Question for this entry: at which share of Os replaced by Ru does the longitudinal speed of sound of TiOs (CsCl type) come to 5.337 km/s (within 0.050 km/s)? I answer it with PET-OMAD-S runs in UPET 0.3.1. Runs are possible at 0, 33.3, 66.7 and 100 % and at no other setting.

The first run, at 66.7 %, gives 5.866 km/s. Above target. One run is not enough to choose a direction, so next is 0 %, giving 5.338 km/s. Good enough: the result is within tolerance, and I made two runs in total.